The aim of this part of the work was to locate the share of Pb replaced by Cd for which the mean nearest-neighbour distance of PbSe (rock salt) equals 2.914 Å within a tolerance of 0.010 Å. The calculations were carried out with HSE06 in the unnamed plane-wave code. Since runs are possible only at 0, 25, 50, 75 and 100 %, the answer is restricted to these values.

At 50 %, the initial run gives 2.971 Å. This value is too high, and since a single run does not show in which direction to proceed, a second calculation was performed at 0 %, giving 3.086 Å. A straight line through the last two results reaches the target at about 75 %. The nearest available setting is 75 %, which gives 2.908 Å. The result is thus within the tolerance, and the search concluded after three runs in total.